Our target is a mean nearest-neighbour distance of 1.9278 Å for TiO2 (I4_1/amd), with a tolerance of 0.0030 Å. The setting we vary is the biaxial strain in the (001) plane, and each run uses PBEsol in the unnamed code. Calculations are available only at the following settings: -3, -1.5, 0, +1.5 and +3 %.

Our first setting is -3 %. The result is 1.8925 Å. The current value is too low. Since stretching a crystal usually moves its atoms apart, the next setting has to lie on the side that corrects this, which is 0 %. It gives 1.9280 Å. That is close enough to 1.9278 Å to fall within the tolerance, and the search stops after two runs. If one interpolates between the runs, 1.9278 Å itself falls at about -0.02 %.